Which of 11 elemental crystals has a bulk modulus of 18.61 GPa, within 4.00 GPa? I calculate the bulk modulus with PBEsol in GPAW 26.7.0, one candidate at a time. From earlier calculations I already know the volume per atom of each candidate:

```json
[
  {"candidate": "Hf", "structure": "fcc", "volume per atom (Å³)": 21.7},
  {"candidate": "Ca", "structure": "P6_3/mmc", "volume per atom (Å³)": 40.7},
  {"candidate": "Pb", "structure": "diamond", "volume per atom (Å³)": 40.7},
  {"candidate": "W", "structure": "bcc", "volume per atom (Å³)": 15.7},
  {"candidate": "Ge", "structure": "Pm-3m", "volume per atom (Å³)": 19.0},
  {"candidate": "Ag", "structure": "P6_3/mmc", "volume per atom (Å³)": 16.7},
  {"candidate": "Si", "structure": "diamond", "volume per atom (Å³)": 20.1},
  {"candidate": "La", "structure": "hcp", "volume per atom (Å³)": 34.6},
  {"candidate": "Sc", "structure": "fcc", "volume per atom (Å³)": 23.6},
  {"candidate": "Te", "structure": "P3_221", "volume per atom (Å³)": 31.7},
  {"candidate": "Si", "structure": "Pm-3m", "volume per atom (Å³)": 15.9}
]
```

Among elemental crystals, a larger volume per atom mostly goes with a lower bulk modulus, as earlier results show. This tells me which candidate to try.

The first candidate is La. Its bulk modulus comes out as 26.95 GPa. That is too high, so I turn to a crystal with a larger volume per atom: Ca, whose volume per atom is 40.7 Å³. It gives 18.17 GPa. So this is the crystal the search was after, and I stop here.